**Identifying one of the films that contain selenium with a specified electron affinity**

Of 12 films that contain selenium, the one whose electron affinity equals 3.123 eV to within 0.030 eV is to be identified. Calculations are done singly, with HSE06@PBE using GPAW. The crystal structures were relaxed beforehand with LDA. For each candidate, the band gap is available from earlier work and is summarised here.

| candidate | crystal structure | film | band gap (eV) |
|---|---|---|---|
| YAgSe2(11-20) | P3m1 | 4.1 Å | 2.848 |
| ZnCd2SeS2(010) | Cm | 8.0 Å | 2.788 |
| ZnCdSe2(11-20) | R3m | 6.1 Å | 2.612 |
| LiBSe2(11-20) | P3m1 | 5.3 Å | 2.051 |
| PdPtSe2S2(001) | P2_1/c | 8.4 Å | 0.565 |
| Mg2SeS(11-20) | R3m | 14.2 Å | 3.919 |
| Zn4SeS3(11-20) | P3m1 | 9.5 Å | 3.561 |
| Zn2CdSe3(11-20) | P3m1 | 8.1 Å | 2.708 |
| Zn3SeS2(100) | Imm2 | 7.6 Å | 3.567 |
| Pb2TeSe(11-20) | R-3m | 8.8 Å | 1.296 |
| MgZnSe2(11-20) | R3m | 6.1 Å | 3.320 |
| MgHgSe2(11-20) | P3m1 | 4.3 Å | 3.034 |

Among films that contain selenium, a larger band gap has in earlier results mostly gone with a smaller electron affinity, and the selection is made accordingly.

The first calculation, for Zn4SeS3(11-20), yielded 3.049 eV.

Too low. Following the rule of thumb, MgZnSe2(11-20) was chosen next for its smaller band gap of 3.320 eV, and it gave 3.108 eV.

This identifies the crystal in question, and no further candidates were examined.